## Which of the films that contain sulfur has the wanted ionisation energy?

The search covers 9 films that contain sulfur, looking for an ionisation energy of 5.891 eV within 0.070 eV. I calculated the ionisation energy for one candidate at a time, with PBE in CP2K. The structures were not relaxed with the same method. That step had been done with PBEsol beforehand.

Earlier calculations give the band gap for every candidate, listed here:

```
candidate          crystal structure                     film  band gap (eV)
Ge4TeSeS2(010)                    Cm                    9.9 Å          0.679
ZnHgS2(11-20)                   P3m1                    7.9 Å          1.597
Zr5S2O8(101)                       –   15 Å, S at the surface          2.237
Cd4HgSe4S(11-20)                 R3m                    8.6 Å          1.314
Cd5Te2SeS2(11-20)                R3m                    4.3 Å          2.124
KInS2(110)                     I-42d                    5.1 Å          2.775
MgSnS2(001)                        –  10 Å, Sn at the surface          0.693
Al2In2S5O(100)                    C2                   18.1 Å          0.921
Y4SeC2S(11-20)                     –    7 Å, S at the surface          0.793
```

A helpful pattern from earlier work on films that contain sulfur is that those with a larger band gap mostly have a higher ionisation energy. We can use that to decide which candidate to try.

Starting with Ge4TeSeS2(010), the calculated ionisation energy is 4.855 eV. That is too low, so the next candidate should have a larger band gap: Cd4HgSe4S(11-20), with a band gap of 1.314 eV. It gives 5.570 eV. Drawing a straight line through the last two points, the target should lie near a band gap of 1.599 eV. The closest remaining candidate is ZnHgS2(11-20) at 1.597 eV, which gives 5.917 eV. This is close enough to the target of 5.891 eV, so the search ends here, after three runs.